### LaTa2AlSe8 (C2): the biaxial strain in the (001) plane for a given minimum direct gap

The task is to find the biaxial strain in the (001) plane at which LaTa2AlSe8 (C2) has a minimum direct gap of 0.589 eV, within 0.007 eV. The calculations use PBE in VASP 6.6.1. Runs are possible only at 0, +1.5, +3 and +4.5 %.

A first calculation at 0 % yields 0.508 eV.

The first run used a setting at one end of the range. Its value was too low. Only settings on one side remain. The next run uses +3 %. It gives 0.645 eV.

A straight line through the last two runs reaches the target near +1.8 %. The nearest available setting is +1.5 %, which gives 0.589 eV.

This matches the target of 0.589 eV within the tolerance. The search stops here.